Which of 13 crystals that contain nickel has a Debye temperature of 400 K, within 7 K? We calculate the Debye temperature for one candidate at a time, using PET-OMat-S in UPET 0.3.1.

The table below gives the mean atomic mass of each candidate, which is known in advance.

| candidate | mean atomic mass (u) |
|---|---|
| Fe2Ni3Pt3 (Pmm2) | 109.1 |
| NaNi4Sb12 (Im-3) | 101.1 |
| FeCo3Ni (Cm) | 58.3 |
| MnNiPd2 (Pmm2) | 81.6 |
| La2Ni4SiGe3 (Amm2) | 75.9 |
| Al4CoNiPt2 (P4/mmm) | 77.0 |
| Zr2TiNiSi4 (Pm) | 50.2 |
| MnNi5PtRu (Immm) | 80.6 |
| AlNi2Sb (Pmm2) | 66.5 |
| NiCuAgSn (Pmmm) | 87.2 |
| Al5CoNi (R3m) | 36.1 |
| NbZnNi2 (P4/mmm) | 68.9 |
| CoNi3Pt4Si8 (Pm) | 77.5 |

Earlier results for crystals that contain nickel show that those with a higher mean atomic mass mostly have a lower Debye temperature. We use this to guide the choice. We start the search with CoNi3Pt4Si8 and obtain 381 K. We are below the target, so the next crystal should have a lower mean atomic mass. NbZnNi2 fits, with 68.9 u, and gives 403 K. This is within the tolerance of the target, so this crystal is the one we were looking for.